This search varies the biaxial strain in the (001) plane for Hf3WO8 (Pmmm). The target is a density of 10.43 g/cm³, give or take 0.01 g/cm³. The calculations use CHGNet 0.3.0 in the chgnet package. The runs are limited to 0, +1, +2 and +3 %.

First run: at +2 %, the value is 10.52 g/cm³. The value so far is too high. We know that stretching a crystal usually lowers its density. This points to +3 % as the next setting. It gives 10.43 g/cm³. The tolerance is met, so the search ends. It took two runs in total.